### A crystal with the target work function among films that contain copper

Among 9 films that contain copper, I searched for one with a work function of 4.62 eV, to within 0.03 eV, calculating candidates one by one with PBEsol in GPAW.

Below is the mean nearest-neighbour distance of each candidate, taken from earlier calculations.

```
candidate       crystal structure                     film  mean nearest-neighbour distance (Å)
GaCu2Bi(11-20)              P-6m2                    4.1 Å                                2.445
AlCoCu3(001)                    –  10 Å, Co at the surface                                2.426
AlGaCu(110)          half-Heusler                   12.2 Å                                2.483
In4CuAu(100)                 I422                   10.2 Å                                2.728
CuRuBC(010)                  Amm2                    5.3 Å                                1.863
TiAlCoCu(110)                Pmm2                    4.4 Å                                2.389
CdCuGe(010)                  Ima2                    6.3 Å                                2.563
Cu2GeSe4(101)               I-42m                    9.5 Å                                2.314
TiAl3Cu(11-20)               P3m1                    6.2 Å                                2.541
```

The choice is guided by earlier results for films that contain copper, where a larger mean nearest-neighbour distance has mostly come with a smaller work function. My first calculation is for In4CuAu(100). The result is 4.09 eV. The value falls short, so the next candidate is GaCu2Bi(11-20), with the smaller mean nearest-neighbour distance of 2.445 Å. I get 4.24 eV. To bring the value up I go to a smaller mean nearest-neighbour distance: TiAlCoCu(110) at 2.389 Å gives 4.60 eV. This crystal meets the target within the tolerance, and I stopped after three runs.